This search runs through 13 crystals that contain tin, one calculation at a time, until one has a density of states near the Fermi level of 0.175 states/eV per atom, within 0.010 states/eV per atom. All calculations use PBE+SOC in GPAW. These calculations start from structures that had already been relaxed, using PBE rather than the method applied here.

The mean atomic mass of every candidate is already known and is listed in the table below.

```
candidate     structure  mean atomic mass (u)
SiGe4Sn3           Amm2                    84
CaCdSn2          P4/mmm                    97
Pt6SiGeSn           P-6                   154
InAgSn             P3m1                   114
Pd6SiGeSn           P-6                    95
Sn5C3             P-43m                    79
CuSn          NiAs type                    91
Si3GeSn4             Pm                    79
Si2Ge2SnC            Cm                    55
Cu3Sn              Pmmn                    77
Mg2Sn      antifluorite                    56
Ni3Ag3Sn2         P-4m2                    92
ZrSnSe4           P-4m2                    88
```

Previous results for crystals that contain tin point to a pattern. Those with a higher mean atomic mass tend to have a higher density of states near the Fermi level, and this pattern steers the search. Starting with Ni3Ag3Sn2, we find a density of states near the Fermi level of 0.541 states/eV per atom. To bring the value down toward the target, we take Si2Ge2SnC, with a lower mean atomic mass of 55 u. Its result is 0.169 states/eV per atom. This result is within the tolerance, and so this crystal is the answer to the search.